Target: a surface energy of 0.573 J/m², tolerance 0.040 J/m², among 11 films with (0001) faces that contain tin. The calculations use PBEsol in the unnamed code and treat one candidate at a time.

Each candidate already has a calculated mean nearest-neighbour distance. The values are these:

```
candidate      crystal structure    film  mean nearest-neighbour distance (Å)
Cu3Sn(0001)             P6_3/mmc   6.3 Å                                 2.61
Cu2Sn3(0001)            P6_3/mmc   6.3 Å                                 2.64
SnPb3(0001)             P6_3/mmc  11.3 Å                                 3.28
MoSiSn(0001)              P3_212   4.7 Å                                 2.55
HfSn2(0001)               P6_222  12.6 Å                                 2.95
SnO2(0001)                P3_121   6.3 Å                                 1.98
Fe3Sn(0001)             P6_3/mmc   4.3 Å                                 2.45
Mg3Sn(0001)             P6_3/mmc  12.9 Å                                 3.10
Mg2PtSn(0001)           P6_3/mmc   8.4 Å                                 2.71
Al2Sn(0001)               P6_222  13.0 Å                                 2.87
InAuSn(0001)                R-3m  22.9 Å                                 2.84
```

Among films with (0001) faces that contain tin, earlier results show that a larger mean nearest-neighbour distance mostly goes with a lower surface energy. This guides the choice. The first calculation treats HfSn2(0001) and yields 1.381 J/m². That is too high, so the next candidate has a larger mean nearest-neighbour distance: SnPb3(0001), at 3.28 Å. It gives 0.359 J/m². By a straight line through the last two results, the target lies near a mean nearest-neighbour distance of 3.21 Å. Closest among those left is Mg3Sn(0001) with 3.10 Å, and it gives 0.569 J/m². This is the crystal sought. The search takes three runs in all.